## Adjusting the biaxial strain in the (0001) plane to set the volume per atom of V4AlC3 (P6_3/mmc)

This section describes a search: at which biaxial strain in the (0001) plane does the volume per atom of V4AlC3 (P6_3/mmc) come to 10.515 Å³, within 0.030 Å³? The calculations were done with PBE, using VASP. Only the settings 0, +1.5, +3 and +4.5 % can be computed, and the search is restricted to these values.

At +1.5 %, the first calculation gives 10.733 Å³. The result so far is too high, and stretching a crystal usually gives it more volume. On that basis the search continues with 0 %, which returns 10.512 Å³. With this result inside the tolerance, the search is complete. It took two runs in total.